Finding the crystal among crystals of the Cu3Au type that contain iridium with the wanted formation energy

Among 9 crystals of the Cu3Au type that contain iridium, we are looking for a formation energy of 0.22 eV/atom, within 0.03 eV/atom, calculating one candidate after another with PET-OMAD-S in UPET.

The table below collects the mean nearest-neighbour distance of each candidate, taken from earlier calculations.

| candidate | mean nearest-neighbour distance (Å) |
|---|---|
| Cu3Ir | 2.57 |
| PtIr3 | 2.72 |
| Pd3Ir | 2.73 |
| PdIr3 | 2.71 |
| NbIr3 | 2.75 |
| Al3Ir | 2.72 |
| RhIr3 | 2.70 |
| ZrIr3 | 2.78 |
| CuIr3 | 2.68 |

Previous calculations on crystals of the Cu3Au type that contain iridium show a pattern: where the mean nearest-neighbour distance is larger, the formation energy is mostly lower. This steers our choice. The search opens with RhIr3. Its formation energy is -0.01 eV/atom. To bring the value up to the target, we chose a crystal with a smaller mean nearest-neighbour distance, namely CuIr3 at 2.68 Å. The result is 0.20 eV/atom. This crystal meets the target of 0.22 eV/atom, which completes the search.